To determine the biaxial strain in the (0001) plane that gives Zn4SeS3 (P3m1) a mean nearest-neighbour distance of 2.3361 Å (within 0.0004 Å), I performed calculations with PET-OMAD-S in UPET. The available data are limited to the settings 0, +0.5, +1 and +1.5 %.

I started the search at 0 %, where the value comes out as 2.3332 Å.
It is known that stretching a crystal usually moves its atoms apart. With the current value too low, this points me towards +0.5 %, where the result is 2.3362 Å.
The result falls within the tolerance, and two runs were enough to reach it.